The aim here is to find the thickness of a film with (110) faces at which AlNi (CsCl type) attains a mean nearest-neighbour distance of 2.458 Å, to within 0.001 Å. The answer comes from calculations with PET-OMat-S, run in UPET 0.3.1. Within this study, a crystal can be computed at 6.1, 10.1, 14.2 and 18.2 Å only.

A first calculation at 14.2 Å yields 2.472 Å. The value exceeds the target. Since one point alone gives no direction, a further run follows at 10.1 Å, yielding 2.464 Å. That moved in the right direction, though not sufficiently. Continuing to 6.1 Å yields 2.457 Å. The result falls within the tolerance, which concludes the search.

For reference, all of the runs discussed so far are collected in the following table, in the sequence in which they were made.

```
thickness (Å)  mean nearest-neighbour distance (Å)
14.2                                         2.472
10.1                                         2.464
6.1                                          2.457
```